## Search over biaxial strain in the (0001) plane for a target mean nearest-neighbour distance in MoP (WC type)

We want to know the biaxial strain in the (0001) plane at which MoP (WC type) has a mean nearest-neighbour distance of 2.4433 Å, to within 0.0009 Å. The runs below were done with PET-MAD-S 1.6 in UPET 0.3.1. Calculations are available only at the following settings: -2.4, -1.6, -0.8 and 0 %.

A first calculation at 0 % yields 2.4551 Å. The value so far is too high. Since stretching a crystal usually moves its atoms apart, the next run moves to -1.6 %, which gives 2.4428 Å. With this result the target of 2.4433 Å is met, and the search ends. Between the runs, the value should pass exactly 2.4433 Å at about -1.535 %, judging by interpolation.